Problem: at which number of layers does the minimum direct gap of WMoSe2S2 (Cm) reach 1.490 eV, within 0.008 eV? We answer this with r2SCAN calculations in VASP. These values were computed on structures relaxed beforehand with r2SCAN+D3(BJ). Calculations are available only at the following settings: 1, 2, 3 and 5 layers.

We begin at 3 layers and obtain 1.522 eV. So far the value is above the target. A second point at 2 layers gives 1.569 eV. That step went the wrong way, so the next run is at 5 layers, on the other side. It gives 1.488 eV. This is within the tolerance, so the search ends.